The Fermi velocity of VIr (P4/mmm) is to be brought to 4.13 ×10⁵ m/s, within 0.02 ×10⁵ m/s, by a suitable choice of biaxial strain in the (001) plane. The calculations use PBE in SIESTA. Only the settings -0.75, 0, +0.75 and +1.5 % are available for runs.

The search starts at 0 %, with a result of 4.29 ×10⁵ m/s. The value is above the target, and a single run does not show which way to go. A second run at -0.75 % gives 4.40 ×10⁵ m/s.

Following a straight line through the last two runs, the target lies near +1.09 %. The next run uses +0.75 %, the nearest setting, and gives 4.13 ×10⁵ m/s. The target, 4.13 ×10⁵ m/s, is reached within the tolerance, so the search ends.